Adjusting share of Sb replaced by Bi to reach a target lattice parameter c for In4SbAsP2 (P1)

Using UPET with PET-OMat-S, we determined which share of Sb replaced by Bi brings the lattice parameter c of In4SbAsP2 (P1) to 7.613 Å, allowing a deviation of 0.006 Å. Runs are available at 0, 33.3, 66.7 and 100 % and at no other settings.

The first run, at 100 %, gives 7.652 Å. Since the first run was made at an extreme setting and the value obtained was too high, the remaining settings all lie on one side. Of these, 33.3 % is the next, and it gives 7.595 Å. A linear estimate based on the last two points places the target near 54 %. We therefore ran at 66.7 %, the closest setting available, and obtained 7.624 Å. Although the target of 7.613 Å is bracketed by the results for the adjacent settings 33.3 % and 66.7 %, both lie outside the tolerance. Of the two, 66.7 % gives the closer value, 7.624 Å. Linear interpolation suggests that the target would be reached at roughly 54 %.